Which of the crystals of space group R3m has the wanted Debye temperature

Which of these 11 crystals of space group R3m comes to a Debye temperature of 185.38 K, within 10.00 K? Each is calculated in turn with PBEsol using VASP 6.6.1.

The table lists the volume per atom of every candidate, taken from earlier calculations.

| candidate | volume per atom (Å³) |
|---|---|
| Li3NbTe3Se | 33.05 |
| LuAlO3 | 11.32 |
| Cd4HgS5 | 24.95 |
| Ga3AlAs4 | 22.75 |
| ZnBe3Se2S2 | 16.83 |
| GaHgSbSe | 28.68 |
| NaAsTeSe | 25.24 |
| Ga2In2SbAs3 | 26.93 |
| AlN | 10.48 |
| CsGeCl3 | 29.50 |
| Be3CdSe3S | 18.77 |

The choice of candidate follows a pattern seen earlier for crystals of space group R3m. Where the volume per atom is larger, the Debye temperature is mostly lower.

First comes ZnBe3Se2S2, whose Debye temperature is 453.81 K. The last value is too high. A larger volume per atom points to NaAsTeSe, at 25.24 Å³, which gives 238.62 K. Based on a straight line through the last two values, the target lies at a volume per atom of approximately 27.32 Å³. The closest candidate not yet calculated is Ga2In2SbAs3, at 26.93 Å³, and its result is 254.67 K. Contrary to the expectation from its volume per atom, Ga2In2SbAs3 is further from the target. We continue with this in mind. To lower the result, we choose CsGeCl3, whose volume per atom of 29.50 Å³ is larger. The calculation gives 182.80 K. Its value matches the target of 185.38 K within the tolerance, so this is the crystal the search looked for.